The question is at which share of Y replaced by Bi the density of YCuO2 (R-3m) reaches 5.35 g/cm³, within 0.20 g/cm³. I answered it with r2SCAN calculations in VASP. You can't pick an arbitrary value here. Runs are possible only at 0, 33.3, 66.7 and 100 %.

A first calculation at 0 % comes out at 4.99 g/cm³.

The first run already used the setting at the end of the range, and the value came out too low. That leaves only the settings on one side to try, so the next run was 33.3 %. It gave 5.86 g/cm³. No setting hits the target. The neighbouring settings 0 % and 33.3 % give results on either side of 5.35 g/cm³, but neither is within the tolerance. The closer one is 0 %, with 4.99 g/cm³. A straight line between the two results reaches 5.35 g/cm³ at about 14 %.